Determination of the thickness of a film with (110) faces required for a target mean nearest-neighbour distance in ScAg2 (I4/mmm)

For ScAg2 (I4/mmm), the thickness of a film with (110) faces required to bring the mean nearest-neighbour distance to 2.8999 Å, within 0.0020 Å, was established by a series of PBE calculations with the unnamed code. The available settings are restricted to 5, 7.6, 10.1 and 12.6 Å.

A first run at 7.6 Å gave 2.8864 Å.

As the result fell short of the target and one run does not indicate the direction, a second calculation was performed at 12.6 Å, yielding 2.9012 Å.

This meets the target: at 12.6 Å, a value of 2.9012 Å is obtained, close to 2.8999 Å, after two runs.